**Finding the strain along [001] under uniaxial stress that gives RhIr (Pmmm) the wanted density**

To find out at which strain along [001] under uniaxial stress the density of RhIr (Pmmm) equals 17.259 g/cm³ within 0.007 g/cm³, a series of PBE runs was made in Quantum ESPRESSO 7.5. Runs exist for -1.5, -1, -0.5 and 0 % and for no other settings.

We start at 0 %, which gives 17.164 g/cm³. The value so far is too low. Since stretching a crystal usually lowers its density, the next setting to try is −0.5 %, which gives 17.211 g/cm³. A straight line through the last two runs reaches the target at about −1.01 %. The nearest available setting is −1 %, which gives 17.257 g/cm³. This is close enough to the target of 17.259 g/cm³, and the search ends after three runs.